The aim is to find, among 13 crystals with the half-Heusler structure, one with a maximum zone-centre phonon frequency without LO shift of 142.0 cm⁻¹ to within 4.0 cm⁻¹. I compute the maximum zone-centre phonon frequency without LO shift for one candidate at a time using SevenNet-l3i5 in SevenNet 0.13.0.

I start from the volume per atom values of the candidates, known from earlier calculations and collected in the following table.

```
candidate,volume per atom (Å³)
HfCoAs,17.7
MnCoS,13.4
TaFeSb,17.6
MnNiSb,17.1
AlCoAg,17.4
RbLiSe,33.4
ThPtSn,26.5
MnCoTe,16.8
MnCoSe,14.9
NiMoSi,14.6
MnPtSb,20.2
RbNaSe,36.5
NaLiSe,22.8
```

Earlier results for crystals with the half-Heusler structure show that those with a larger volume per atom mostly have a lower maximum zone-centre phonon frequency without LO shift. I use this trend to guide the choice of the next candidate. A first calculation for MnCoSe yields 199.7 cm⁻¹. The result exceeds the target. I therefore choose MnPtSb, whose volume per atom is larger at 20.2 Å³, and obtain 168.3 cm⁻¹. The last two results, joined by a straight line, place the target at a volume per atom of roughly 24.6 Å³. I take NaLiSe, whose volume per atom of 22.8 Å³ is closest, and obtain 233.3 cm⁻¹. NaLiSe does not follow the rule of thumb, indicating that factors other than the volume per atom also count. Since the value is too high, the next candidate should have a larger volume per atom. I take RbLiSe (33.4 Å³), which yields 141.5 cm⁻¹. I therefore take this crystal as the one I was looking for, since its result meets the target within the tolerance. In total I made four runs.